**Target density of SmMn2Si2 (I4/mmm) and the corresponding biaxial strain in the (001) plane**

We require the biaxial strain in the (001) plane that brings the density of SmMn2Si2 (I4/mmm) to 6.87 g/cm³ (tolerance 0.01 g/cm³). Runs were made with the unnamed code at the PBEsol level. For this study, calculations are possible at -3, -2, -1 and 0 % and at no other setting.

A first calculation at -3 % yields 6.94 g/cm³. It is known that stretching a crystal usually lowers its density. As the present value is too high, the next run uses -2 %, which returns 6.87 g/cm³. The result is within tolerance of the target of 6.87 g/cm³, and the search closes here.